# Finding a target elastic constant C13 among crystals that contain magnesium

The question was which of 9 crystals that contain magnesium had an elastic constant C13 of 41 GPa, within 1 GPa. We calculated the elastic constant C13 one candidate at a time, with PBEsol in the unnamed code. Earlier calculations gave the mean nearest-neighbour distance of each candidate. The table lists them.

```
candidate    structure  mean nearest-neighbour distance (Å)
Mg2HfSiO6           R3                                1.879
MgIn              R-3m                                3.070
Mg2Cd3Te5        I-4m2                                2.796
Mg2Cd2TeSe3        R3m                                2.611
Mg2Zn2SeS3        P3m1                                2.387
MgCdS2           P-3m1                                2.648
Mg2GeO4          I-42d                                1.826
MgCd4Te5           R3m                                2.803
Mg2GeSnP4          I-4                                2.406
```

We relied on a trend seen in crystals that contain magnesium. Where the mean nearest-neighbour distance was larger, the elastic constant C13 was mostly lower. The next candidate was picked on that basis.

We started with Mg2Cd2TeSe3. It gave 32 GPa. Too low. The next candidate needed a smaller mean nearest-neighbour distance. Mg2Zn2SeS3 had 2.387 Å and gave 41 GPa. That result lay within the tolerance. This was the crystal looked for, found after two runs.